Which of 9 crystals that contain gallium has a shear modulus of 23.7 GPa, to within 3.0 GPa? To answer this, the shear modulus is calculated for individual candidates in turn, using PBEsol in the unnamed plane-wave code.

Values of the volume per atom from earlier calculations are available for all candidates and are tabulated below.

```
candidate   structure  volume per atom (Å³)
V2Ga           I4/mmm                 13.45
Ga3In2Sb5       I-4m2                 30.91
AlGa2Sb2As       P3m1                 26.78
ScGaO3           C2/m                 11.72
Ga3Te4          Fd-3m                 28.15
Al2GaIn2P5        R3m                 22.29
Ga3InSb2P2         Cm                 25.38
GdGa3O6          C2/m                 12.48
AlGa2N3        Cmc2_1                 11.07
```

Within crystals that contain gallium, earlier results show a lower shear modulus for most of those with a larger volume per atom. This serves as a guide in choosing among the candidates.

Starting with V2Ga, the calculation yields a shear modulus of 92.3 GPa. To lower the result, the next crystal has a larger volume per atom: Ga3In2Sb5, at 30.91 Å³. Its calculation gives 25.2 GPa. This is the crystal in question, and no further candidates are examined.